We search for the biaxial strain in the (001) plane that brings the density of SF6 (Im-3m) to 2.43 g/cm³ within 0.01 g/cm³, using rev-vdW-DF2 in VASP 6.6.1. We can run calculations only at 0, +1, +2 and +3 %.

The search begins at +1 %, which gives 2.49 g/cm³.
The current result is too high, and stretching a crystal usually lowers its density. The search therefore tries +2 % next and obtains 2.44 g/cm³.
This is close enough to 2.43 g/cm³ to meet the tolerance, so no further runs follow.